## The volume per atom across crystals of space group Imm2 and the choice of a candidate

The task is to identify, among 9 crystals of space group Imm2, a crystal whose volume per atom equals 29.5 Å³ within 0.5 Å³. Calculations are performed with r2SCAN in the unnamed code for one candidate at a time.

The following table lists the mean atomic mass of each candidate, which is already known.

<table>
<tr><th>candidate</th><th>mean atomic mass (u)</th></tr>
<tr><td>YSc2Ga2N5</td><td>38.83</td></tr>
<tr><td>AlIn6BP6N2</td><td>58.79</td></tr>
<tr><td>K4HfCO6</td><td>36.91</td></tr>
<tr><td>Sr2Ca2Bi2O</td><td>98.48</td></tr>
<tr><td>Nb2SiO</td><td>57.47</td></tr>
<tr><td>Zn2CdS3</td><td>56.56</td></tr>
<tr><td>Cu2GeS3</td><td>49.32</td></tr>
<tr><td>TiNbMo2</td><td>83.17</td></tr>
<tr><td>SiGe5Sn4</td><td>86.61</td></tr>
</table>

The choice of candidate follows a trend seen in earlier results for crystals of space group Imm2: where the mean atomic mass is higher, the volume per atom is mostly larger as well.

We begin with Cu2GeS3, and the calculation gives 18.3 Å³.

This is too low, so the next candidate should have a higher mean atomic mass. We choose SiGe5Sn4, whose mean atomic mass is 86.61 u, and obtain 27.3 Å³.

The straight line through the last two results hits the target near 95.73 u in mean atomic mass. Of the crystals left, Sr2Ca2Bi2O is nearest, with 98.48 u. It comes out at 29.4 Å³.

This crystal thus meets the target within the tolerance, which concludes the search after three runs.